The question is which of 11 crystals of space group Pm-3n reaches a density of 11.20 g/cm³, with a tolerance of 0.30 g/cm³. Candidates are calculated individually with MACE-MPA-0 in MACE 0.3.16. For each candidate, the mean atomic mass is available in advance:

| candidate | mean atomic mass (u) |
|---|---|
| V3Ir | 86 |
| CaPt3O4 | 86 |
| Nb3Ir | 118 |
| Nb3Sb | 100 |
| Ta3Rh | 161 |
| Zr3Hg | 119 |
| Ta3Pt | 184 |
| Ta3Ga | 153 |
| Mo3Sn | 102 |
| GaMo3 | 89 |
| W3Mo | 162 |

The choice is guided by earlier results for crystals of space group Pm-3n: a higher density is mostly found where the mean atomic mass is higher.

W3Mo is calculated first and gives 16.68 g/cm³. The result is too high, so the next candidate has a lower mean atomic mass: Mo3Sn, at 102 u. It gives 10.16 g/cm³. Fitting a straight line to the last two points gives a target mean atomic mass near 112 u. Nb3Ir, with 118 u, is the nearest candidate left and gives 11.26 g/cm³. With this result the target of 11.20 g/cm³ is met, and the search stops after three runs.